Sought is the biaxial strain in the (0001) plane at which MgZn6Se7 (R3m) has a minimum direct gap of 1.23 eV (within 0.01 eV). Calculations with PBE in VASP are used for this. No settings other than -0.8, 0, +0.8 and +1.6 % are accessible for the runs.

The first run is made at -0.8 %, and 1.25 eV is obtained. Too high a value was returned by the first run, made at an extreme setting. This left settings on a single side, of which +0.8 % was taken next. It gave 1.18 eV. A straight line through the last two runs reaches the target at about -0.34 %. The nearest available setting, 0 %, gives 1.23 eV. 1.23 eV at 0 % is within the tolerance, so the target is met.